Target: a density of 4.952 g/cm³, within 0.006 g/cm³, for ZnCdSeS (P3m1). Setting varied: biaxial strain in the (0001) plane. Method: PBEsol in SIESTA. Calculations are available only at -1, -0.5, 0, +0.5 and +1 %.

Starting at 0 %, the value is 4.980 g/cm³.

The value so far is too high. Since stretching a crystal usually lowers its density, the next run uses +0.5 %, which gives 4.951 g/cm³.

The result lies close enough to 4.952 g/cm³, within the tolerance, and the search is complete.